This part of the report searches 10 crystals of space group P31m for one with a band gap of 0.94 eV, within 0.06 eV, and the band gap of each candidate is calculated in turn with PBE in PySCF. All calculations were done on structures that had previously been relaxed with PBEsol.

For each candidate, the mean atomic mass is already known, as shown in the table below.

```
candidate	mean atomic mass (u)
Al2GaIn3N6	46
Sc5AlN6	28
Si3Ge2PbC6	42
AlIn5N6	57
ScAl2In3N6	44
Al9Ga2InN12	28
Si3GePb2C6	54
AlIn3B2Sb3P3	71
Al6SbAs5	55
Al2In3BSb3P3	72
```

For crystals of space group P31m, earlier results indicate that a higher mean atomic mass usually goes together with a smaller band gap. This helped in deciding which candidate to try.

The search begins with Si3Ge2PbC6, for which the calculation gives 1.90 eV. Since the result is too high, I chose a crystal with a higher mean atomic mass next, namely AlIn5N6 (57 u), and it gives 0.34 eV. A linear estimate from the last two results places the target near a mean atomic mass of 51 u. Among the candidates left, Si3GePb2C6 is closest at 54 u, and its result is 1.44 eV. From a linear estimate based on the last two results, the target lies at a mean atomic mass of about 55 u. I therefore chose Al6SbAs5, the nearest remaining candidate with 55 u, which gives 1.39 eV. Over four runs, no crystal with the desired properties turned up. According to the guiding rule and the values computed along the way, the mean atomic mass of the wanted crystal ought to lie between 55 u and 57 u, but none of the remaining candidates does. The nearest value we reached was Al6SbAs5's, at 1.39 eV.